**The band gap of Ge2SiN4 (Pm) as a function of biaxial strain in the (001) plane, and where it meets the target**

We want to find the biaxial strain in the (001) plane at which Ge2SiN4 (Pm) has a band gap of 2.579 eV, within 0.020 eV. The runs are done with PBEsol, using VASP 6.6.1. It is worth stating the constraint explicitly: the only settings available for runs are 0, +1, +2 and +3 %.

Starting at 0 %, we find 2.856 eV. With the first run at one end of the range and its value too high, there is only one direction left to search. +1 % comes next and yields 2.753 eV. From a linear estimate based on the last two runs, the target should lie near +2.7 %. The run at +3 %, as close as the settings allow, gives 2.400 eV. If we draw a straight line through the last two points, it meets the target near +2.0 %. We take +2 %, the closest setting we have, and obtain 2.584 eV. With this the target of 2.579 eV is reached within the tolerance, and the search ends after four runs.